Determination of the biaxial strain in the (0001) plane at which MgTi2NiO6 (R3) attains a specified mean nearest-neighbour distance

For MgTi2NiO6 (R3), runs with rigid-ion Morse in LAMMPS were used to locate the biaxial strain in the (0001) plane that gives a mean nearest-neighbour distance of 1.9464 Å ± 0.0010 Å. Calculations are available only at the following settings: -1, 0, +1 and +2 %.

The search begins at 0 %, where the result is 1.9267 Å. As stretching a crystal usually moves its atoms apart, and the value obtained so far was too low, the search continued with +1 %. The result was 1.9362 Å. From the last two points, a linear estimate puts the target at roughly +2.1 %. The nearest setting is +2 %, where the result is 1.9461 Å. This is within the tolerance, and the search ends here.

The runs described above are listed in the table below in the order in which they were carried out.

```
strain (%),mean nearest-neighbour distance (Å)
0,1.9267
1,1.9362
2,1.9461
```